The goal is the strain along [1-100] under uniaxial stress that brings the volume per atom of Mg8SeS7 (P3m1) to 23.62 Å³, with a tolerance of 0.01 Å³. The runs use SevenNet-l3i5 in SevenNet. We can run calculations only at -1, -0.5, 0, +0.5 and +1 %.

At 0 %, the first calculation yields 23.58 Å³.

Because stretching a crystal usually gives it more volume, a result that is too low points to +0.5 % as the next setting. That run gives 23.62 Å³. This value falls within the tolerance, and the search concludes.